### CoIrSiGe (P2_1): transverse strain against strain along [100] under uniaxial stress

At which strain along [100] under uniaxial stress does the transverse strain of CoIrSiGe (P2_1) reach -0.271 %, to within 0.050 %? Calculations with PBE in VASP answer this. Runs are possible only at -1.5, -0.75, +0.75 and +1.5 %.

First run at +1.5 %: the result is -0.457 %. The value so far is too low. Since a crystal that is stretched in one direction usually shrinks across it, the next setting is -0.75 %, on the side this points to. It gives 0.284 %. On a linear estimate the target lies at about +0.94 %. The nearest setting that can be used is +0.75 %. It gives -0.254 %. The result is within the tolerance. The search is complete after three runs.